The task is to find the biaxial strain in the (001) plane at which K2SnBr6 (P4/mnc) has a volume per atom of 34.084 Å³. A result within 0.070 Å³ counts. We use PBE+D3 in CP2K. Our choice is limited to -2.4, -1.2, 0, +1.2 and +2.4 %. Any other setting is outside what we can compute.

Our starting point is 0 %. There the value is 33.791 Å³. We are too low at the moment. Recall that stretching a crystal usually gives it more volume. This points us to +2.4 %, which gives 34.374 Å³.

A linear estimate from the last two runs puts the target near +1.2 %. We take the closest setting we have, +1.2 %. The result is 34.093 Å³. That meets the tolerance. No further runs are needed.

Here is the full list of runs. The order is the order of calculation.

| strain (%) | volume per atom (Å³) |
|---|---|
| 0 | 33.791 |
| 2.4 | 34.374 |
| 1.2 | 34.093 |